# Al3Ga2N5 (R3m): the shear strain between [11-20] and [1-100] that gives a chosen band gap

This section asks which shear strain between [11-20] and [1-100] gives Al3Ga2N5 (R3m) a band gap of 2.640 eV, within 0.009 eV, and answers it with PBEsol calculations in VASP 6.6.1. Calculations can be done at 0, +1.5, +3 and +4.5 % and at no other setting.

At 0 %, the first run gives 2.826 eV. A value that is too high at the outermost setting leaves a single direction open. The search therefore continues with +1.5 % and obtains 2.771 eV.

A straight line through the two latest results crosses the target near +5.1 %. The closest available setting is +4.5 %, and it yields 2.642 eV. This agrees with 2.640 eV to within the tolerance, and the search is complete.